Our question concerns VOF3 (P2_1/c): for which biaxial strain in the (010) plane is its volume per atom equal to 13.845 Å³, within a tolerance of 0.030 Å³? We answer it by calculation, using UPET 0.3.1 with PET-OMat-S+D3(BJ). It should be kept in mind that runs are possible at -1.5, -0.75, 0, +0.75 and +1.5 % and at no other settings.

Our starting point is -1.5 %, which gives 13.558 Å³. The current value is too low. From physics we expect the following: stretching a crystal usually gives it more volume. Following this, we continue with -0.75 % and obtain 13.692 Å³. A linear estimate from the last two runs places the target near +0.11 %. The closest setting we can use is 0 %, and there the result is 13.824 Å³. This lies within the tolerance, and we stop the search at this point.